Here we have 12 crystals that contain indium, and we want the one whose density is 5.528 g/cm³, give or take 0.070 g/cm³. The density of each candidate gets calculated with PBE+D3(BJ) in CP2K 2026.2, one after the other.

Already known for each candidate is its mean atomic mass, shown below.

| candidate | structure | mean atomic mass (u) |
|---|---|---|
| InAs | zinc blende | 94.87 |
| CuInS2 | I-42d | 60.62 |
| Al3In2As4N | Cm | 62.43 |
| In4SbAs3 | P-43m | 100.73 |
| Ga2In5SbAs6 | R3m | 91.77 |
| Ga2InB2P5 | I-4m2 | 43.08 |
| AlIn3As2N2 | Pm | 68.66 |
| In3AsP2 | P3m1 | 80.22 |
| InB5Sb3N3 | C2 | 48.01 |
| In3As2N | I-4m2 | 84.72 |
| AlGa3In2As6 | Cm | 76.28 |
| GaIn2AsN2 | P3m1 | 67.05 |

So for crystals that contain indium, earlier results say the mean atomic mass and the density mostly rise together. A higher mean atomic mass tends to mean a higher density, and we pick on that basis.

1. Starting with In3AsP2, we get a density of 4.982 g/cm³.
2. This undershoots. The search turns to InAs, whose mean atomic mass is higher at 94.87 u. The result is 5.470 g/cm³.

Here we have it: this crystal is the one we wanted.